Which of these 11 films that contain manganese has a net spin moment per atom of 1.0 μB? We accept anything within 0.1 μB and check candidates one by one with r2SCAN calculations in the unnamed code. Before any of this, the structures had already been relaxed with PBE.

We start from what earlier calculations tell us about the density of states near the Fermi level of each candidate:

```
candidate	crystal structure	film	DOS within 0.2 eV of the Fermi level (states/eV per atom)
MnTe2(001)	–	8 Å, Mn at the surface	0.371
Mn2AlAs(100)	P2_1	4.7 Å	0.568
Mn4Al2SbAs(100)	–	10 Å, As at the surface	0.597
MnFe3(010)	Cmmm	6.0 Å	1.014
MnFe2Co(010)	Imm2	8.1 Å	0.802
Mn2WB4(010)	Immm	4.6 Å	0.507
Mn3CdTe4(10-10)	P-3m1	11.0 Å	0.436
NbMnGe4(100)	–	8 Å, Ge at the surface	0.561
MnFe6Co(010)	–	8 Å, Mn at the surface	0.761
MnFeCo5(100)	–	8 Å, Mn at the surface	0.674
LaMn2Si2(101)	I4/mmm	11.3 Å	0.645
```

To choose the next candidate, we lean on earlier results for films that contain manganese, which show that those with a higher density of states near the Fermi level mostly have a larger net spin moment per atom.

We begin with MnFe6Co(010). The calculation gives 2.8 μB. The result exceeds the target, so a lower density of states near the Fermi level is needed. MnTe2(001) has 0.371 states/eV per atom and gives 1.0 μB. This result is close enough to 1.0 μB, which makes it the crystal we were after.